Selection of a crystal with a given minimum direct gap from a set of crystals that contain germanium

Which of 12 crystals that contain germanium has a minimum direct gap of 0.498 eV, to within 0.100 eV, is determined by calculating one candidate after another with LDA in VASP.

The following table lists the mean nearest-neighbour distance of the candidates as determined in earlier calculations.

```
candidate	structure	mean nearest-neighbour distance (Å)
SiGeN2O	Cm	1.70
Si5Ge3	P3m1	2.36
Ca4GeBr4	P-43m	2.87
ZrHf2Ge3O9	P4/mmm	2.18
Si3Ge5	R3m	2.39
Hf3GeO8	Immm	1.97
SiGeP2	P3m1	2.29
Mg2SiGeN4	P2_1	1.84
In2Ge2O5	P-3m1	2.22
GeC	R-3m	1.77
SiGe	Imm2	2.38
Ge5SnN8	I-4	1.84
```

Earlier results for crystals that contain germanium show that those with a larger mean nearest-neighbour distance mostly have a smaller minimum direct gap. This was used to guide the choice of candidates.

1. The search is started with SiGe, which gives 0.352 eV.
2. A crystal with a smaller mean nearest-neighbour distance is required because the result lies below the target. Si5Ge3, with a mean nearest-neighbour distance of 2.36 Å, is calculated next and gives 0.526 eV.

As this value lies within the tolerance of the target, the search among the crystals was concluded with this candidate.